## Choosing the biaxial strain in the (001) plane that gives Ga3AlN4 (Cm) a wanted minimum direct gap

Using PBE in Quantum ESPRESSO, we look for the biaxial strain in the (001) plane that brings the minimum direct gap of Ga3AlN4 (Cm) to 2.061 eV, within 0.020 eV. Keep in mind, though, that runs are possible at 0, +1, +2 and +3 % and nowhere in between.

We start at +3 %, which gives 1.661 eV. An extreme setting was tried first, and its value is too low. The search therefore moves to the remaining side, starting with +2 %, which yields 1.803 eV. The linear estimate from the last two runs is about +0.2 %. We take 0 %, as close as we can get, which gives 2.054 eV. That is within the tolerance of the target, so the search stops here.